# Thickness of a film with (010) faces required for a specified minimum direct gap in PbF2 (Pnma)

Target: a minimum direct gap of 4.598 eV for PbF2 (Pnma), tolerance 0.020 eV. Variable: thickness of a film with (010) faces. Calculations: PBEsol in Quantum ESPRESSO 7.5. The accessible settings are limited to 3.9, 5.8, 7.7 and 9.6 Å.

Run 1 at 7.7 Å: 4.399 eV. The result is below the target. A second run at 3.9 Å is needed to see which way to go, and it gives 4.596 eV. The target of 4.598 eV is met within tolerance, and the search stops here.